At which thickness of a film with (110) faces does the minimum direct gap of MgO (rock salt) reach 2.15 eV, within 0.01 eV? I answer this with PBE calculations in Quantum ESPRESSO 7.5. I can run calculations only at the following settings: 4.5, 10.5, 16.5 and 22.5 Å.

Starting at 4.5 Å, I get 1.25 eV.

My first run used the setting at one end of the range, and its result came out too low. That leaves only settings on one side, so I ran 16.5 Å next, which gives 2.13 eV.

The last step went the right way but not far enough, so I go on to 22.5 Å. It gives 2.15 eV.

This result lies within the tolerance of the target, and I stop after three runs.